For LuYTa2O8 (C2), the biaxial strain in the (001) plane that gives a minimum direct gap of 3.99 eV, within 0.01 eV, is sought with PBE calculations in VASP. Runs can be made at -2.4, -1.2, 0, +1.2 and +2.4 % and at no other settings.

A first calculation at +2.4 % yields 4.28 eV. The first run used the extreme setting and gave a value that is too high, so only settings on one side remain. The next is +1.2 %, which gives 4.26 eV.

The last step went the right way but not far enough. At 0 %, further on, the result is 4.18 eV. A straight line through the last two runs reaches the target at about −2.8 %. The nearest available setting, −2.4 %, gives 3.99 eV. The result lies within tolerance, and the search is complete after four runs.